Tuning the band gap of BN (P6_3/mmc) by strain along [1-100] under uniaxial stress

We look for the strain along [1-100] under uniaxial stress that brings the band gap of BN (P6_3/mmc) to 4.05 eV, within 0.01 eV, calculating each setting with rev-vdW-DF2 in VASP 6.6.1. The settings available for the runs are 0, +1.2, +2.4 and +3.6 %, and no others.

First setting: 0 %. Result: 4.14 eV. The value from the first run, made at the extreme setting, is too high. With only one direction left, we take +1.2 % next. The result is 4.05 eV. This meets the target of 4.05 eV within the tolerance. The search is complete.